Problem: from 11 crystals of the ReO3 type, find a crystal with a volume per atom of 38.560 Å³ (tolerance 0.500 Å³). The volume per atom is computed with LDA in SIESTA 5.4.2 for one candidate at a time.

The mean atomic mass of each candidate is already known and listed below.

```json
[
  {"candidate": "TlH3", "mean atomic mass (u)": 51.9},
  {"candidate": "WS3", "mean atomic mass (u)": 70.0},
  {"candidate": "ScF3", "mean atomic mass (u)": 25.5},
  {"candidate": "BiCl3", "mean atomic mass (u)": 78.8},
  {"candidate": "AlF3", "mean atomic mass (u)": 21.0},
  {"candidate": "WO3", "mean atomic mass (u)": 58.0},
  {"candidate": "Cu3N", "mean atomic mass (u)": 51.2},
  {"candidate": "InF3", "mean atomic mass (u)": 43.0},
  {"candidate": "BiH3", "mean atomic mass (u)": 53.0},
  {"candidate": "BH3", "mean atomic mass (u)": 3.5},
  {"candidate": "ReO3", "mean atomic mass (u)": 58.6}
]
```

The choice is guided by a trend seen in earlier results for crystals of the ReO3 type: where the mean atomic mass is higher, the volume per atom is mostly larger.

First, BH3 is calculated, with a volume per atom of 5.639 Å³. This is too low, so a crystal with a higher mean atomic mass is taken next: WS3, with 70.0 u. It gives 24.533 Å³. The result is below the target. The next candidate should have a higher mean atomic mass, and BiCl3 (mean atomic mass 78.8 u) gives 38.561 Å³. Since this value is within the tolerance of the target, the crystal is the one sought, found after three runs.